Goal: find the biaxial strain in its plane at which the ionisation energy of WS2 (single layer) equals 5.66 eV to within 0.01 eV. Method: PBE calculations in CP2K 2026.2. Only the following settings can be used in a run: 0, +1, +2 and +3 %.

Run 1 is at 0 % and gives 5.71 eV. The result of the first run, made at the edge of the range of settings, was above the target. This leaves settings on one side only. Of these, +2 % is run next, with the result 5.59 eV. The linear estimate from the last two runs is about +0.8 %. At +1 %, the nearest available setting, the result is 5.66 eV. No further runs are needed, because this value is within the tolerance. In total, the search took three runs.